The goal is an in-plane stress of -6.4 GPa for Ta2NbMoC4 (C2/m), with a tolerance of 1.0 GPa, and the setting we vary is the biaxial strain in the (100) plane. Each run is a PBEsol calculation in GPAW. Runs exist for -1.5, -0.75, +0.75 and +1.5 %. Those are the only settings we can pick from.

At -0.75 %, the first calculation comes out at -4.6 GPa.
The value so far is too high. We know that more stretching needs more tensile stress, so the next setting should lie on the side that corrects this. That points to -1.5 %, which gives -9.6 GPa.
Neither -1.5 % nor -0.75 % gives a result within the tolerance of the goal, even though -6.4 GPa lies between them and they are neighbours. The closer one is -0.75 %, which gives -4.6 GPa. Interpolating linearly between the two results, we would expect to reach the target at about -1.02 %.